This report covers a search among 10 films that contain platinum for a density of states near the Fermi level of 2.3 states/eV per atom within 0.1 states/eV per atom. Each candidate is calculated separately with r2SCAN in the unnamed code.

The mean nearest-neighbour distance of each candidate is known from earlier calculations and is listed below.

| candidate | crystal structure | film | mean nearest-neighbour distance (Å) |
|---|---|---|---|
| Pt3O4(111) | Pm-3n | 8.1 Å | 1.9441 |
| ThPt2B2C(100) | I4/mmm | 3.8 Å | 1.8756 |
| Ni2PtRu3(100) | Pmma | 5.6 Å | 2.5160 |
| Pd2Pt7(0001) | P-31m | 6.8 Å | 2.7642 |
| Al6NiCuPt2(11-20) | P3m1 | 8.3 Å | 2.4568 |
| PtAs(10-10) | NiAs type | 13.4 Å | 2.5824 |
| BaPtSi3(100) | I4mm | 4.4 Å | 2.6152 |
| Pt4B(0001) | R-3m | 10.5 Å | 2.2851 |
| Pt3Rh(111) | Cu3Au type | 6.7 Å | 2.7304 |
| PtSi(110) | Pnma | 6.1 Å | 2.3535 |

The choice of candidates follows a trend seen earlier for films that contain platinum. Where the mean nearest-neighbour distance is larger, the density of states near the Fermi level is mostly higher as well. Run 1: ThPt2B2C(100), 0.4 states/eV per atom. The result is too low. BaPtSi3(100), with a larger mean nearest-neighbour distance (2.6152 Å), follows and gives 0.5 states/eV per atom. Since the result is below target, Pd2Pt7(0001) is chosen for its larger mean nearest-neighbour distance of 2.7642 Å. It gives 2.3 states/eV per atom. The search ends here with this crystal. Total: three runs.